We seek, among 9 point defects in crystals that contain antimony, a crystal whose substitution energy equals −0.438 eV to within 0.050 eV, calculating the substitution energy of each candidate in turn with Quantum ESPRESSO 7.5 using PBEsol.

As a starting point, the distance to the site's neighbours of every candidate is available from earlier calculations, and these values are given in the following table.

| candidate | crystal structure | defect | mean distance to neighbours (Å) |
|---|---|---|---|
| AlIn2Sb2As | P3m1 | S-doped, cell of 24 atoms | 2.60 |
| Al2SbAs | P-4m2 | Te-doped, cell of 32 atoms | 2.75 |
| Al4Sb3As | P-43m | Te-doped, cell of 32 atoms | 2.73 |
| PdSb | NiAs type | Zn-doped, cell of 32 atoms | 2.76 |
| InSb | zinc blende | Cd-doped, cell of 32 atoms | 2.78 |
| GaIn2SbAs2 | P3m1 | Mg-doped, cell of 24 atoms | 2.62 |
| PdSbSe | P2_13 | Br-doped, cell of 24 atoms | 2.73 |
| Ti2AlNi2Sb | R3m | Y-doped, cell of 24 atoms | 2.83 |
| MgNi2Sb | Heusler | Ge-doped, cell of 32 atoms | 2.50 |

The choice of candidates was guided by earlier results for point defects in crystals that contain antimony, in which a larger distance to the site's neighbours is mostly accompanied by a higher substitution energy. Beginning with Y-doped Ti2AlNi2Sb, one obtains a substitution energy of 0.613 eV. The value lies above the target, which points to a candidate whose distance to the site's neighbours is smaller. For Mg-doped GaIn2SbAs2, with 2.62 Å, the result is −0.429 eV. As this result meets the target within the tolerance, this crystal is the one being looked for, and the search was complete after two runs.